### Finding the right biaxial strain in the (001) plane for a chosen density in Ga3AlN4 (Pm)

The task is to find the biaxial strain in the (001) plane at which Ga3AlN4 (Pm) has a density of 5.618 g/cm³, within 0.008 g/cm³, using PBEsol calculations in VASP 6.6.1. The calculations can only be run at a fixed set of settings: -2.25, -1.5, -0.75 and 0 %.

Starting at 0 %, the calculation gives 5.446 g/cm³. It is well established that stretching a crystal usually lowers its density. Given that the current value is too low, -0.75 % is the natural next choice, and it yields 5.502 g/cm³. The last two points, joined by a straight line, suggest about -2.30 %. Taking the nearest setting, -2.25 %, the result is 5.615 g/cm³. That is within the tolerance, so the search ends after three runs.